Locating the pressure at which GaAlAs2 (R3m) attains a prescribed lattice parameter c

We ask what pressure brings the lattice parameter c of GaAlAs2 (R3m) to 19.5565 Å, allowing a deviation of 0.0080 Å. The answer is sought through calculations with r2SCAN in VASP 6.6.1. At our disposal are runs at the settings 0, 0.5, 1, 1.5 and 2 GPa and at no others, and it is within this set that the answer has to be found.

At 0 GPa, the starting point, the result is 19.6479 Å. It is known that pressure usually shortens the lattice parameters. With the current value too high, this fixes the side on which the search must continue, and the run with 1 GPa returned 19.5620 Å. The result falls within the tolerance of the target, and the search is complete after two runs.